We have 11 crystals of space group I4/mmm and want one whose density of states near the Fermi level is 0.174 states/eV per atom, give or take 0.030 states/eV per atom. The density of states near the Fermi level is calculated with HISS in the unnamed code, one candidate at a time. For each candidate, the volume per atom is known from calculations done before. The values are:

```
candidate    volume per atom (Å³)
WGe2                         14.7
AgPt2                        15.8
MoSi2                        13.1
Ta2V                         16.5
AuPt2                        15.8
Zr3C2N                       12.5
VMo2                         14.4
Sc2Ga4FeGe2                  16.8
CuPt8                        14.7
AgPd3                        15.6
CuPt2                        14.1
```

Previous calculations on crystals of space group I4/mmm show a pattern: where the volume per atom is larger, the density of states near the Fermi level is mostly higher as well. This steers our choice.

The first candidate is CuPt2, and it gives 0.585 states/eV per atom.

Too high. Going to a smaller volume per atom, we tried Zr3C2N (12.5 Å³) and got 0.161 states/eV per atom.

This is the one we were looking for, found after two runs.